Here we ask which of 14 crystals of four elements comes within 0.030 Å of a mean nearest-neighbour distance of 2.350 Å. Calculations with MACE-MPA-0 in MACE 0.3.16 are run for one candidate after another.

The table below lists the mean atomic mass of each candidate, which is already known.

```
candidate    structure  mean atomic mass (u)
Ga2InAsP2         Imm2                  65.2
PtRuSiGe        Pmc2_1                  99.2
Cu2Ag2BrCl3       Pmm2                  66.1
ZnAlAsSe           R3m                  61.6
InB5Sb4As2        P3m1                  67.1
LaGdGe2Sn2        Pmm2                 113.1
Ca2MgWO6         Fm-3m                  38.4
Cu2ZnSnS4          I-4                  54.9
MgSc4ZnO8        F-43m                  28.4
HfNb3C2N2        P-6m2                  63.7
GdBi2ClO4       P4/mmm                  84.3
GePb3Te2S2      P4/mmm                 126.7
SrMgCuSb2         P3m1                  83.8
TiNbIr2O8         Cmmm                  54.4
```

For crystals of four elements, earlier results point to a simple trend: the mean atomic mass and the mean nearest-neighbour distance tend to rise together, so a higher mean atomic mass mostly means a larger mean nearest-neighbour distance. That trend guides our choice.

Our first calculation is for Ga2InAsP2, with a result of 2.448 Å. That is too high, so next we take a crystal with a lower mean atomic mass: Cu2ZnSnS4, whose mean atomic mass is 54.9 u. It gives 2.342 Å. That makes this crystal the one we wanted, and the search is done.